For ZnGeN2 (Pna2_1), the aim is an electron affinity of 4.092 eV, within 0.007 eV, by adjusting the thickness of a film with (010) faces. Each run is calculated with LAK in VASP. The geometries come from an earlier relaxation with PBEsol. No settings other than 6.4, 9.6, 12.8 and 16 Å were accessible to the calculations.

The search starts at 16 Å, which gives 4.011 eV. The value from the first run, made at an extreme setting, lies below the target. With the search thus confined to one side, 12.8 Å follows and gives 4.045 eV. Continuing in the same direction, the run at 9.6 Å gives 4.095 eV. This falls within the tolerance, which concludes the search.

All runs are collected in the table below, in chronological order.

```
thickness (Å)  electron affinity (eV)
16                              4.011
12.8                            4.045
9.6                             4.095
```